# The biaxial strain in the (100) plane that gives Cu3Pt (C2/m) a chosen density

For Cu3Pt (C2/m), the aim is to locate the biaxial strain in the (100) plane at which the density equals 13.11 g/cm³ within 0.02 g/cm³. The runs below were done with PBEsol in VASP. Calculations for this entry are available only at -2.25, -1.5, -0.75 and 0 %.

The opening run is made at -2.25 % and comes out at 13.24 g/cm³. The value so far is too high, and since stretching a crystal usually lowers its density, the next setting to try is -1.5 %, which gives 13.12 g/cm³. This result lies within the tolerance, and the search ends.